## A crystal with a target effective electron mass among crystals that contain selenium

The question is which of 8 crystals that contain selenium has an effective electron mass of 0.556 mₑ, within 0.020 mₑ. The effective electron mass is calculated with LDA in GPAW with local orbitals, one candidate at a time. The geometries come from a prior relaxation with r2SCAN+D3(BJ).

Below is the band gap of each candidate, taken from earlier calculations.

| candidate | structure | band gap (eV) |
|---|---|---|
| HfPtSe2S2 | Pm | 0.49 |
| Ga4TeSe3 | P3m1 | 0.41 |
| Zr2Sn2SeS7 | P3m1 | 0.66 |
| Sc4Bi2Te8Se | Cm | 0.64 |
| Hf2Sn2SeS7 | P3m1 | 0.66 |
| GaIn3Se2S2 | Pm | 0.44 |
| SnSeS | P3m1 | 0.81 |
| Bi6Te7Se2 | C2/m | 0.42 |

In earlier results for crystals that contain selenium, the effective electron mass was mostly larger where the band gap was larger. I took this as the guide for the search.

The first candidate is HfPtSe2S2, with an effective electron mass of 0.396 mₑ. Below the target. Zr2Sn2SeS7 has a larger band gap, 0.66 eV, and gives 0.563 mₑ. This is the crystal in question. The search is finished after two runs.